The aim here is to find the pressure at which NbSbTe4 (P-6m2) attains a lattice parameter a of 3.6833 Å, to within 0.0060 Å. The answer comes from calculations with PBE+D3(BJ), run in the unnamed plane-wave code. Within this study, a crystal can be computed at 0, 1, 2 and 4 GPa only.

A first calculation at 1 GPa yields 3.6338 Å. It is well established that pressure usually shortens the lattice parameters. As the current result was too low, the setting 0 GPa was the sensible next choice, and it returned 3.6843 Å. The value is acceptably close to 3.6833 Å, and no further runs are required.